**Films that contain nitrogen and their minimum direct gaps: finding the one we needed**

Among 12 films that contain nitrogen, we looked for a crystal whose minimum direct gap came to 2.7 eV, to within 0.1 eV, running PBEsol in the unnamed code for one candidate at a time. The table below gave the mean nearest-neighbour distance for every candidate, taken from earlier calculations.

| candidate | crystal structure | film | mean nearest-neighbour distance (Å) |
|---|---|---|---|
| YScN2(010) | C2/m | 8.3 Å | 2.175 |
| Hf2CN4(10-11) | P-3m1 | 14.2 Å | 1.710 |
| ScAlN2(010) | Pna2_1 | 3.4 Å | 1.853 |
| Ca2VN3(001) | C2/c | 11.5 Å | 1.965 |
| ScAl2InN4(11-20) | P3m1 | 5.0 Å | 1.915 |
| GaInSbN(11-20) | R3m | 3.9 Å | 2.093 |
| MgZn2N2(10-11) | P-3m1 | 7.7 Å | 2.066 |
| Sc4AlN5(010) | Immm | 4.4 Å | 2.094 |
| In2AsN(11-20) | R3m | 5.8 Å | 2.243 |
| Sr2NF(001) | Fd-3m | 7.9 Å | 2.525 |
| Mg3N2(10-10) | P6_3/mmc | 6.0 Å | 2.035 |
| Al5GaN6(10-10) | P31m | 4.7 Å | 1.829 |

Among films that contain nitrogen, earlier results showed a larger mean nearest-neighbour distance mostly going with a smaller minimum direct gap, and that guided which candidate we picked.

1. The first candidate was Sc4AlN5(010), and its minimum direct gap came out as 0.7 eV.
2. The value was too low. Next came Hf2CN4(10-11), a crystal with a smaller mean nearest-neighbour distance (1.710 Å), and it gave 2.7 eV.

That matched 2.7 eV, which made this the crystal we had been after.